The question addressed is which biaxial strain in the (110) plane brings the density of Ge3Sn (P-4m2) to 5.311 g/cm³, within 0.007 g/cm³. Answers are obtained from GFN1-xTB calculations carried out in tblite. Within this study, a crystal can be evaluated at -1, 0, +1 and +2 % only.

The first run, at 0 %, gives 5.360 g/cm³.

The result up to this point is too high. Given that stretching a crystal usually lowers its density, the setting +1 % is examined next. It gives 5.312 g/cm³. With this result inside the tolerance, the search is complete after two runs.